## ScAlN2 (P4/mmm): setting the density by means of the strain along [100] under uniaxial stress

To determine the strain along [100] under uniaxial stress at which ScAlN2 (P4/mmm) attains a density of 4.124 g/cm³, within 0.005 g/cm³, a series of PBEsol calculations was carried out in GPAW. Only the settings -2, -1, 0, +1 and +2 % can be examined, as the runs are restricted to these values.

The first calculation, at 0 %, gives 4.180 g/cm³.
Because stretching a crystal usually lowers its density, a result that is too high points to the side of the range where +2 % lies, and the run at that setting gave 4.126 g/cm³.
This lies within the tolerance, and the search ended there.